Calculations with r2SCAN in VASP 6.6.1 are carried out at several values of the strain along [001] under uniaxial stress until the volume per atom of GaP (zinc blende) lies within 0.020 Å³ of 20.611 Å³. Results can be obtained at 0, +1.5, +3 and +4.5 % and at no other setting.

The initial run is made at 0 % and gives 20.218 Å³. The last value was too low, and stretching a crystal usually gives it more volume. Accordingly, +3 % is tried next and yields 20.471 Å³. Drawing a straight line through the two latest results gives roughly +4.7 %. The run is made at +4.5 %, the nearest available, and returns 20.613 Å³. That result lies within the tolerance, and the search is complete.